### Finding the shear strain between [001] and [110] that gives ScInN2 (P4/mmm) a chosen minimum direct gap

For ScInN2 (P4/mmm), a minimum direct gap of 0.886 eV is targeted, with a tolerance of 0.006 eV. The shear strain between [001] and [110] is varied, and each setting is calculated with PBEsol in Quantum ESPRESSO 7.5. Only the settings 0, +1.2, +2.4 and +3.6 % are accessible in the calculations.

The search begins at 0 %, which gives 0.952 eV.

The first run was made at an extreme setting. Its result was too high. This left only the settings on one side as candidates. The next choice was +2.4 %, which gave 0.887 eV. With this result, the target of 0.886 eV is met within the tolerance. The search is complete.